**Searching among crystals of space group P2/m for a chosen volume per atom**

We look for a crystal with a volume per atom of 16.009 Å³, within 0.700 Å³, among 12 crystals of space group P2/m. Each candidate is calculated separately with PET-OMat-S, using UPET.

The following table lists the candidates together with their known mean atomic mass.

| candidate | mean atomic mass (u) |
|---|---|
| ZrHfCr2N4 | 53.7 |
| SrYbMg4Sb4 | 84.5 |
| W2Si3Ge | 87.4 |
| Cd2Au3Pd2Si3 | 111.3 |
| GaAlAs2 | 61.6 |
| RuMo7 | 96.6 |
| InCuAu2Sn4 | 130.9 |
| Cu5Ag3 | 80.2 |
| GeSnPb2Cl8 | 74.1 |
| Zr2HfTiN4 | 58.1 |
| HfSi3O8 | 32.6 |
| Zr2Hf3CrN6 | 71.2 |

Among crystals of space group P2/m, a higher mean atomic mass has mostly gone together with a larger volume per atom in earlier results, and the search uses this as a guide.

The search starts with Zr2Hf3CrN6. Its calculated volume per atom is 11.380 Å³. The result lies below the target, so the next choice is W2Si3Ge, with a higher mean atomic mass of 87.4 u. This gives 14.099 Å³. A straight line through the last two results puts the target at a mean atomic mass of about 98.8 u. Of the crystals left, RuMo7 comes nearest (96.6 u), and it gives 15.560 Å³. The value of 15.560 Å³ for RuMo7 satisfies the target of 16.009 Å³, and the search is complete after three runs.